### A search among crystals that contain germanium for a chosen transverse speed of sound

The task: among 16 crystals that contain germanium, find one with a transverse speed of sound of 2.47 km/s, within 0.09 km/s. Each candidate is calculated in turn with MACE-MPA-0 in MACE.

Below is the mean nearest-neighbour distance of each candidate, taken from earlier calculations.

| candidate | structure | mean nearest-neighbour distance (Å) |
|---|---|---|
| VCo3Ni2SiGe2 | Pm | 2.34 |
| Zn2GeO4 | I-42d | 1.84 |
| Ge3Sn3N8 | R-3m | 2.00 |
| SiGe3C2S2O2 | P1 | 1.88 |
| SiGe2C3 | Cm | 1.79 |
| Li4Cu2GeSb | P-4m2 | 2.63 |
| FePtSiGe | P2_1 | 2.35 |
| CaMgGe4O10 | P1 | 1.84 |
| Ge2Sn2Te3Se | Cm | 2.88 |
| Si2GeSnO8 | Cmmm | 1.84 |
| CoNi3SiGe3 | Pm | 2.33 |
| Pd4SiGe3 | Pm | 2.50 |
| Ge3Sn3P8 | R-3m | 2.47 |
| BaZrAl4SiGe3 | Pm | 2.61 |
| Cu2GeTe3 | Cm | 2.59 |
| Ba3Al3SiGe2 | R32 | 2.86 |

Earlier results for crystals that contain germanium show a trend. Those with a larger mean nearest-neighbour distance mostly have a lower transverse speed of sound. This guides the choice.

Candidate one is SiGe3C2S2O2. Its calculated transverse speed of sound is 2.98 km/s.

Too high. We move to a larger mean nearest-neighbour distance and pick Ge3Sn3N8 (2.00 Å). The result is 3.85 km/s.

The result for Ge3Sn3N8 moved away from the target. The rule of thumb failed here. Mean nearest-neighbour distance is not all that counts. The search goes on. Since the result is above the target, I moved to a larger mean nearest-neighbour distance and took Cu2GeTe3 (2.59 Å), which gave 1.54 km/s.

Linear estimate: mean nearest-neighbour distance near 2.35 Å. Of the remaining crystals, FePtSiGe is closest (2.35 Å). The calculation gives 1.92 km/s.

That is too low. So a crystal with a smaller mean nearest-neighbour distance comes next: CoNi3SiGe3, whose mean nearest-neighbour distance is 2.33 Å. It gives 2.91 km/s.

Above target, so the search turns to a larger mean nearest-neighbour distance. VCo3Ni2SiGe2 has 2.34 Å and gives 2.52 km/s.

That is close enough to 2.47 km/s. The search ends after six runs.